# Finding the strain along [111] under uniaxial stress that gives SrNbO3 (cubic perovskite) a set volume per atom

At which strain along [111] under uniaxial stress does SrNbO3 (cubic perovskite) reach a volume per atom of 13.02 Å³, within 0.01 Å³? PET-OMAD-S calculations in UPET answer this. Only the settings 0, +0.8, +1.6 and +2.4 % are available for runs.

The run at 0 % comes out at 12.99 Å³. Value too low. Since stretching a crystal usually gives it more volume, next: +0.8 %, giving 13.02 Å³. This matches 13.02 Å³ within the tolerance. The search ends after two runs.